### The volume per atom of crystals of space group P4/nmm: a screening for a target value

The search covers 14 crystals of space group P4/nmm. The target is a volume per atom of 14.396 Å³ with a tolerance of 0.900 Å³, and each candidate is calculated singly with PBEsol in VASP 6.6.1. The candidates and their known mean atomic masses are listed below.

| candidate | mean atomic mass (u) |
|---|---|
| ZrCuSi2 | 52.73 |
| BaMnPF | 60.56 |
| CaMnPb | 100.74 |
| Na2GaH4ClO4 | 18.27 |
| LiBeAs | 30.29 |
| HfSiTe | 111.39 |
| CsCdSb | 122.36 |
| NaCaSb | 61.61 |
| TaVO5 | 44.56 |
| CaZn2Pb2 | 117.05 |
| CsRbSnI6 | 122.05 |
| ZrNbC2 | 52.04 |
| KNaSe | 47.02 |
| VNiPd | 72.02 |

Earlier results for crystals of space group P4/nmm show that a higher mean atomic mass mostly goes with a larger volume per atom. This trend guides the choice of candidates.

First, KNaSe is examined. Its volume per atom is 31.011 Å³. The value exceeds the target, so the search moves to a lower mean atomic mass. The next candidate, Na2GaH4ClO4, has 18.27 u. It yields 12.054 Å³. A linear estimate from the last two results places the target near a mean atomic mass of 21.82 u. The closest remaining candidate is LiBeAs, at 30.29 u. Its result is 14.167 Å³. The candidate LiBeAs gives 14.167 Å³ and so meets the target of 14.396 Å³. In all, three runs were made.